# Tuning the volume per atom of CdAs2 (I4_122) by share of Cd replaced by Hg

We look for the share of Cd replaced by Hg that brings the volume per atom of CdAs2 (I4_122) to 25.023 Å³, to within 0.030 Å³, with PBEsol calculations run in Quantum ESPRESSO 7.5. Calculations are limited to the settings 0, 25, 50, 75 and 100 %.

The first run, at 25 %, gives 24.847 Å³.

The value is too low, and with only one run the direction is open, so a second run is made at 50 %. Result: 25.011 Å³. That meets the target 25.023 Å³ within the tolerance. Search complete after two runs.